### Biaxial strain in the (0001) plane and the in-plane stress of Sc6InN7 (R-3m)

The task is to find the biaxial strain in the (0001) plane that brings the in-plane stress of Sc6InN7 (R-3m) to −3.7 GPa. A deviation of up to 0.7 GPa is accepted. We use SevenNet-0 in SevenNet. Only the settings -2, -1, +1 and +2 % are available for runs.

The search begins at +1 %, with a result of 3.6 GPa.
A value that is too high calls for a change of setting. Since more stretching needs more tensile stress, the change went toward −1 %. This gave −3.6 GPa.
This meets the target of −3.7 GPa within the tolerance. The search ends after two runs.